We seek the biaxial strain in the (010) plane at which ZrTiO4 (P2/c) has a volume per atom of 13.251 Å³. A deviation of 0.020 Å³ is accepted. The volume per atom is calculated with MACE-MPA-0, using MACE. Only the settings -1, 0, +1 and +2 % can be computed. Values between them are not available.

The search starts at 0 %, which gives 13.384 Å³. The current value is too high. We recall that stretching a crystal usually gives it more volume. This points to -1 % as the next setting, and the calculation gives 13.264 Å³. The result is close enough to 13.251 Å³. The search is complete after two runs.